I looked for the biaxial strain in the (001) plane at which Al3GaSb2As2 (Cmm2) has a density of 4.333 g/cm³, allowing 0.010 g/cm³ either way, using PBEsol in VASP. The calculations can only be carried out at 0, +1.2, +2.4 and +3.6 %, so the answer is limited to these settings.

The first run, at 0 %, gave 4.360 g/cm³.
It is known that stretching a crystal usually lowers its density. As the value was too high, the next run used +2.4 %, and the result was 4.261 g/cm³.
A linear estimate from the last two runs places the target at about +0.7 %. I ran the nearest available setting, +1.2 %, and obtained 4.309 g/cm³.
The search ends without a suitable setting. Between the neighbouring settings 0 % and +1.2 %, the results enclose 4.333 g/cm³, yet both fall outside the tolerance. The nearest is +1.2 %, at 4.309 g/cm³, and linear interpolation places the target at roughly +0.6 %.

Below is a table of all the runs mentioned, kept in their original order.

```
strain (%)  density (g/cm³)
0                     4.360
2.4                   4.261
1.2                   4.309
```